The uniaxial stress of InAlSb2 (P-4m2) as a function of strain along [100] under uniaxial stress

For InAlSb2 (P-4m2), which strain along [100] under uniaxial stress brings the uniaxial stress to 0.7 GPa, give or take 0.1 GPa? We find out by running PBE+D3(BJ) in CP2K 2026.2. Keep in mind that the runs are limited to -1, -0.5, +0.5 and +1 %.

At -1 %, the first result is -0.7 GPa. We are too low at the moment. Recall that more stretching needs more tensile stress. Following that, we try -0.5 % next, which gives -0.3 GPa. That step went the right way but not far enough, so we go further, to +1 %. It gives 0.7 GPa. This lands close enough to 0.7 GPa, and we stop.